At which biaxial strain in the (001) plane does the band gap of SiGeN2O (Cm) reach 6.384 eV, within 0.020 eV? We answer this with PBE0 calculations in VASP. Structures come from an earlier relaxation with PBEsol. The calculations can be run at -3.6, -2.4, -1.2 and 0 % and at no other settings.

Starting at 0 %, the result is 6.088 eV.

-2.4 % is tried next and gives 6.398 eV. It was the only direction left, because the first run used an extreme setting and its value was too low.

This is within the tolerance, so the search ends.

An interpolation between the runs puts the exact value of 6.384 eV at about -2.29 %.